### Crystals of space group P6/mmm that contain osmium with a target density: a computational search

Among 9 crystals of space group P6/mmm that contain osmium, we seek one with a density of 6.69 g/cm³ within 0.60 g/cm³. The density is calculated for one candidate at a time with PBE in the unnamed plane-wave code. For every candidate, the mean atomic mass is available beforehand and is summarized in the table.

```
candidate  mean atomic mass (u)
Au2Os                    194.72
Li3Os                     52.76
Na2Os                     78.74
ZnOs2                    148.61
OsRe2                    187.55
BaOs2                    172.60
AuOs3                    191.91
Os2Re                    188.89
OsSe4                    101.22
```

Within crystals of space group P6/mmm that contain osmium, a higher mean atomic mass has mostly been found together with a higher density in previous results, and this observation informs which candidate is examined next. The first candidate is OsSe4, with a calculated density of 7.47 g/cm³. With the result too high, Na2Os is selected for its lower mean atomic mass (78.74 u). Its calculated value is 6.85 g/cm³. This identifies the crystal sought, and no further candidates need to be examined.